**Solving for the strain along [0001] under uniaxial stress at which Si5Pb (P3m1) reaches a target volume per atom**

The question is at which strain along [0001] under uniaxial stress the volume per atom of Si5Pb (P3m1) reaches 22.970 Å³. A tolerance of 0.030 Å³ is allowed. Calculations with PBEsol in GPAW 26.7.0 answer it. We can run the calculation at -2.4, -1.2, 0, +1.2 and +2.4 %, and at no other setting.

The first run is at 0 %. It gives 22.712 Å³.
The value so far is too low. We know that stretching a crystal usually gives it more volume. The next setting is therefore +1.2 %. It gives 22.849 Å³.
A straight line through the last two runs reaches the target at about +2.3 %. The nearest available setting is +2.4 %. It gives 22.958 Å³.
This matches the target of 22.970 Å³ within the tolerance. The search ends after three runs.